Objective: one of 13 crystals that contain selenium with an effective hole mass of 0.534 mₑ, to within 0.040 mₑ. Method: PBEsol in VASP 6.6.1, one candidate per run.

The band gap of the candidates, known from previous calculations, is listed below.

```
candidate           band gap (eV)
ScGe2BiTe4Se (Cm)           0.565
MgCd3Te2SeS (Pmm2)          0.743
Zn3Cd2Se4S (R3m)            0.748
Ca3PbSe4 (Pm-3m)            0.997
Zn4Te2SeS (P-42m)           0.907
MgZnAl4Se8 (F-43m)          1.595
SrPbSe2 (R-3m)              1.366
LiInSe2 (P-4m2)             1.180
Li2SeC2SN2 (P1)             4.066
FeSeS (Pmn2_1)              0.517
LiSbSe2 (P3m1)              0.378
Mg6Te5Se (Cmmm)             0.518
La4SeSO4 (P2/m)             2.616
```

For crystals that contain selenium, a larger effective hole mass is mostly found together with a larger band gap, according to earlier results. Candidates are chosen accordingly. For LiInSe2, the first candidate, the calculated effective hole mass is 0.390 mₑ. The result is too low. Next is a crystal with a larger band gap: SrPbSe2, with 1.366 eV. It gives 0.317 mₑ. The rule of thumb fails for SrPbSe2, showing that band gap is an incomplete guide. Further candidates are evaluated. Since the result falls short of the target, I choose La4SeSO4, with a larger band gap of 2.616 eV. It yields 1.208 mₑ. A straight line through the last two results places the target at a band gap of about 1.670 eV. The closest remaining candidate is MgZnAl4Se8 (1.595 eV), which gives 0.548 mₑ. As this result lies within tolerance of the target value, this crystal is the one sought.